Search among 11 crystals of space group P-3m1 that contain tellurium for a minimum direct gap of 0.91 eV, within 0.08 eV. Each candidate is calculated separately with LDA, using SIESTA 5.4.2. The table gives the volume per atom of the candidates, taken from earlier calculations.

| candidate | volume per atom (Å³) |
|---|---|
| Mg2In2Te2S3 | 25.297 |
| GeBi4Te7 | 31.547 |
| GeBi2Sb2Te7 | 31.123 |
| BTe | 20.450 |
| Sc2Ge2Te5 | 27.141 |
| Mg2Sc2Te2S3 | 24.727 |
| Sc4GeTe7 | 27.592 |
| Y2Ge2Te5 | 29.378 |
| Mg2Al2Te2S3 | 23.298 |
| WTeSe | 21.734 |
| MoTeSe | 21.831 |

In earlier results for crystals of space group P-3m1 that contain tellurium, the volume per atom and the minimum direct gap mostly move in opposite directions: a larger volume per atom, a smaller minimum direct gap. This trend guides the search among the candidates.

For GeBi4Te7, the first candidate, the calculated minimum direct gap is 0.35 eV. Too low, so a smaller volume per atom is chosen: Y2Ge2Te5, at 29.378 Å³. Result: 0.88 eV. The result is within the tolerance, so this is the crystal that was looked for.